The question is which pressure gives NbRu3O8 (Cmmm) a lattice parameter a of 6.717 Å, with a tolerance of 0.002 Å. PET-OMat-S calculations in UPET settle it. Runs are restricted to 0, 2, 4 and 6 GPa, and the search is confined to these settings.

A first run at 0 GPa yields 6.749 Å.

It is known that pressure usually shortens the lattice parameters. Because the current value is too high, the next run used 4 GPa and obtained 6.717 Å. This is within the tolerance. The search is complete after two runs.